### Value of strain along [100] under uniaxial stress giving a required volume per atom for ZrSiS (P4/nmm)

For ZrSiS (P4/nmm), the strain along [100] under uniaxial stress is varied until the volume per atom is 17.16 Å³ within 0.01 Å³. All runs use PBE in Quantum ESPRESSO 7.5. No settings other than -0.8, 0, +0.8 and +1.6 % are available for runs.

First run at +1.6 %: 17.29 Å³. The value so far is too high. Since stretching a crystal usually gives it more volume, the next run uses 0 %, which gives 17.16 Å³. The result is within the tolerance, and the search stops.